Among 13 crystals that contain aluminium, one with an effective hole mass of 0.86 mₑ is wanted. Results within 0.04 mₑ count as a match. The effective hole mass comes from PBE calculations in VASP 6.6.1, done for one candidate after another. Earlier calculations provide the band gap of all candidates. These values are listed below.

| candidate | structure | band gap (eV) |
|---|---|---|
| LaScAl2O6 | R32 | 3.7 |
| Al2GaP2N | I-4m2 | 0.4 |
| AlInAg2Te4 | I-4 | 0.5 |
| LaLuAl2O6 | P4/mmm | 3.2 |
| YSc2Al2N5 | R-3m | 0.5 |
| AlGa5As5P | P3m1 | 0.5 |
| Y4Sc2AlInN8 | Pm | 0.6 |
| Mg3Al2S6 | Pnnm | 3.4 |
| HfAl2PbO6 | R32 | 2.4 |
| Al2Ga6As7P | Cm | 0.6 |
| Al4Sb2AsP | Cm | 0.9 |
| Al2GaSb2As | Pm | 0.4 |
| Al5GaIn2N8 | P3m1 | 0.9 |

Among crystals that contain aluminium, a larger band gap mostly goes with a larger effective hole mass. This is known from earlier results. It helps us choose the next candidate. The first crystal to be calculated is LaScAl2O6. It gives 1.01 mₑ. This result is too high. So the next candidate should have a smaller band gap. I chose LaLuAl2O6, with a band gap of 3.2 eV. It gives 0.84 mₑ. The target of 0.86 mₑ is met within the tolerance. The search over crystals took two runs.